# A search of crystals of the WC type for a chosen transverse speed of sound

Calculations with PBEsol in VASP are used, one candidate at a time, to find which of 13 crystals of the WC type reaches a transverse speed of sound of 3.154 km/s, allowing 0.100 km/s. The table below lists the mean nearest-neighbour distance for each candidate, taken from earlier calculations.

```
candidate  mean nearest-neighbour distance (Å)
YTe                                     3.0745
TaN                                     2.2177
NbN                                     2.2153
LiMg                                    3.0925
CuPt                                    2.6474
TiN                                     2.1305
FeCo                                    2.3859
TaAs                                    2.6056
MoSb                                    2.7107
NiPd                                    2.5899
VN                                      2.0427
MoN                                     2.1675
CdPt                                    2.8374
```

Within crystals of the WC type, previous results suggest that a larger mean nearest-neighbour distance usually comes with a lower transverse speed of sound, so the mean nearest-neighbour distance serves as a guide. Starting with CuPt, the calculation gives 2.275 km/s. The value is too low, which points to a smaller mean nearest-neighbour distance. The next choice, FeCo at 2.3859 Å, yields 4.016 km/s. Following a straight line through the last two results, the target should lie at a mean nearest-neighbour distance of about 2.5154 Å. The nearest candidate still available is NiPd, with 2.5899 Å, and it gives 2.448 km/s. The search ends here without a match. Taken together, the results so far and the rule that guided the search place the mean nearest-neighbour distance of the wanted crystal between 2.3859 Å and 2.5899 Å, yet none of the untried candidates falls in that range. The closest value found was that of NiPd, at 2.448 km/s.